The search covers 11 crystals that contain sulfur, looking for a density of 7.536 g/cm³ with a tolerance of 0.300 g/cm³. Each candidate is calculated separately with r2SCAN+D3(BJ) in GPAW 26.7.0.

The search can draw on the mean atomic mass, which is known for every candidate:

```
candidate	structure	mean atomic mass (u)
GaS	P-6m2	50.9
LiAlS2	P3m1	24.5
PtTeS	P3m1	118.2
Ga2SeS	P-3m1	62.6
Na4SeS	P4/mmm	33.8
AsS	NiAs type	53.5
TaReW2S8	P2/m	82.6
ZrSn2S6	P-3m1	57.9
ZrSnSe2S2	Pm	72.0
Hg2SO4	P2/c	71.0
W2TeSeS2	P3m1	106.4
```

For crystals that contain sulfur, earlier results link a higher mean atomic mass with a higher density in most cases, which indicates where to look next.

1. The first candidate is ZrSnSe2S2, with a density of 4.867 g/cm³.
2. Since the result falls short of the target, the next choice is W2TeSeS2, whose mean atomic mass of 106.4 u is higher. It yields 8.784 g/cm³.
3. With the result above the target, the search moves to a lower mean atomic mass and takes TaReW2S8 (82.6 u), which gives 7.556 g/cm³.

This crystal is the one sought, which ends the search after three runs.